At which biaxial strain in the (0001) plane does the volume per atom of SiC (R3m) equal 9.97 Å³, within 0.02 Å³? Calculations with Tersoff in LAMMPS 22 Jul 2025 settle it. Settings are fixed in advance. They are 0, +1, +2 and +3 %, and runs are possible at these only.

First run: at +3 %, the value is 10.29 Å³. So far the result is too high. Since stretching a crystal usually gives it more volume, the search moves to +1 %. That run gives 9.96 Å³. The target is met. The search ends here, after two runs.